Calculations at the PBEsol level in Quantum ESPRESSO 7.5 were used to locate the strain along [100] under uniaxial stress at which Ti4CN3 (C2/m) attains a volume per atom of 9.48 Å³, to within 0.01 Å³. Runs can be carried out only at -0.8, 0, +0.8 and +1.6 %, with no intermediate settings.

Starting at +1.6 %, we obtain 9.52 Å³.

So far the value is too high. It is known that stretching a crystal usually gives it more volume, and the search therefore continues with 0 %, for which we obtain 9.44 Å³.

The linear estimate based on the last two runs is about +0.80 %, and the closest setting that can be used, +0.8 %, gives 9.48 Å³.

The result lies close enough to 9.48 Å³ to fall within the tolerance, and no further runs are needed.